What strain along [0001] under uniaxial stress brings the minimum direct gap of SnC (P6_3mc) to 3.50 eV? We accept anything within 0.01 eV and find it with PBEsol0 calculations in PySCF. These calculations use structures that were relaxed with a different method, PBEsol. The list of possible settings is short: 0, +0.5, +1 and +1.5 %. Nothing outside that list can be run.

First we try +0.5 %. The result is 3.44 eV. The result is too low, and we need a second point to know which way to move. At +1.5 % we get 3.33 eV. If we draw a straight line through the last two points, it hits the target near −0.05 %. So we run at 0 %, the closest available setting, and get 3.50 eV. That falls within the tolerance, so we are done.